# Finding the biaxial strain in the (0001) plane that gives HfSnS4 (P-3m1) the wanted minimum direct gap

Using LDA in Quantum ESPRESSO, I search for the biaxial strain in the (0001) plane at which the minimum direct gap of HfSnS4 (P-3m1) equals 1.478 eV, within 0.007 eV. For the structures themselves I relied on a prior relaxation with PBE+D3(BJ). For this question, I am limited to -0.8, 0, +0.8 and +1.6 %.

My first run is at 0 %. The result is 1.462 eV. The value is too low. With only one run I cannot tell in which direction to move, so I try +1.6 % next and obtain 1.528 eV. With the target caught between 0 % and +1.6 %, the next run is at +0.8 %, which gives 1.498 eV. No setting meets the tolerance. The target of 1.478 eV lies between the results for 0 % and +0.8 %, which are neighbours, but neither is close enough. The closest is 0 %, with 1.462 eV. A straight line between the two results reaches the target at about +0.36 %.